This section searches for the biaxial strain in the (0001) plane that gives ZnCdHgS3 (P3m1) a volume per atom of 22.8 Å³, within 0.1 Å³, using Stillinger-Weber in LAMMPS. The available settings are -3.6, -2.4, -1.2 and 0 %. Calculations at any other setting cannot be requested.

The first run, at -3.6 %, gives 22.1 Å³.

The current value is too low. Since stretching a crystal usually gives it more volume, the next setting has to lie on the side that corrects this, which is -1.2 %. It gives 22.8 Å³. Since this is close enough to 22.8 Å³, within the tolerance, no further runs are needed. The search took two runs in total.